Search over pressure for a chosen minimum direct gap in Mg3CdO4 (Pm-3m)

Question: at which pressure does the minimum direct gap of Mg3CdO4 (Pm-3m) reach 3.24 eV, within 0.02 eV? Answered by calculations with PBEsol in VASP. The calculations can be done at 0, 1.5, 3, 4.5 and 6 GPa and at no other settings.

First run at 3 GPa: 3.17 eV. The value is below the target, and the direction is not yet known. Second run at 6 GPa gives 3.31 eV. A linear estimate gives about 4.5 GPa. Run at 4.5 GPa, nearest possible: 3.24 eV. That meets the target 3.24 eV within tolerance. Search stopped after three runs.

All runs described above are listed below in the order they were made.

\begin{tabular}{lr}
\hline
pressure (GPa) & minimum direct gap (eV) \\
\hline
3 & 3.17 \\
6 & 3.31 \\
4.5 & 3.24 \\
\hline
\end{tabular}